Which of 12 crystals of space group C2/m has a Debye temperature of 680.84 K, within 20.00 K? To find out, we run PET-OMat-S calculations in UPET 0.3.1, one candidate per run.

What we have to start with is the mean atomic mass of each one:

```
candidate,mean atomic mass (u)
MnFe3,55.6
Sn3Se2S,91.0
TaPt5,192.7
Ni2Cu5,62.2
AlIn4N5,55.6
Na2CoRuO4,33.7
Co3Ru,69.5
TiV2Cr2N5,32.4
MnSb4,108.4
HfTi3C4,46.3
Na2CoPbO4,47.0
TaNb3C4,63.5
```

So for crystals of space group C2/m, earlier results say the mean atomic mass and the Debye temperature mostly move in opposite directions. A higher mean atomic mass tends to mean a lower Debye temperature, and we pick on that basis. The search opens with Co3Ru, with a Debye temperature of 459.87 K. This undershoots. The search turns to Na2CoRuO4, whose mean atomic mass is lower at 33.7 u. The result is 428.83 K. Here the rule of thumb fails, since Na2CoRuO4 ends up further from the target, so something besides the mean atomic mass plays a part. Since the value is too low, the next candidate has a lower mean atomic mass: TiV2Cr2N5, with 32.4 u. Result: 690.11 K. That matches 680.84 K, so the search ends here after three runs.